The aim is to find the strain along [100] under uniaxial stress at which the uniaxial stress of CrAu4 (I4/m) reaches 0.33 GPa, within 0.07 GPa. Calculations with MACE-MPA-0 in MACE 0.3.16 are used to answer this. The choice is limited to -1, -0.5, +0.5 and +1 %, because runs were possible only at these settings.

At -1 %, the first calculation gives -0.71 GPa. Up to this point the value was too low. It is known that more stretching needs more tensile stress, so the search moved to -0.5 % and obtained -0.36 GPa. A linear estimate from the last two runs puts the target at about +0.49 %, so the next run is at +0.5 %, the nearest setting available. It gives 0.36 GPa. The difference from the target is within the tolerance, and the search was complete after three runs.